Among 10 crystals of space group R32, one with a maximum zone-centre phonon frequency without LO shift of 577.9 cm⁻¹, within 30.0 cm⁻¹, was to be found. Candidates were calculated one at a time with SevenNet-l3i5 in SevenNet.

For each candidate the mean nearest-neighbour distance was known beforehand from earlier calculations, as shown in the following table.

\begin{tabular}{lr}
\hline
candidate & mean nearest-neighbour distance (Å) \\
\hline
ScInO3 & 2.1190 \\
La3AlO6 & 2.1476 \\
Cu5As & 2.5939 \\
BaZrAl2O6 & 2.0147 \\
LaGa3B4O12 & 1.5214 \\
RbZn2BO3F2 & 1.7977 \\
SrZrAl2O6 & 1.9735 \\
LaScAl2O6 & 1.9762 \\
Ca6Ti2CoPdO12 & 2.1007 \\
CaZrAl2O6 & 1.9497 \\
\hline
\end{tabular}

For crystals of space group R32, a larger mean nearest-neighbour distance has been found in earlier results to go mostly with a lower maximum zone-centre phonon frequency without LO shift. The choice was guided by this. A value of 652.0 cm⁻¹ was obtained for Ca6Ti2CoPdO12, the first candidate. Too high a result was obtained, and the next candidate, La3AlO6, was picked for its larger mean nearest-neighbour distance of 2.1476 Å. Its result is 582.8 cm⁻¹. With this value the target of 577.9 cm⁻¹ is reached within the tolerance, and this crystal was taken as the answer after two runs.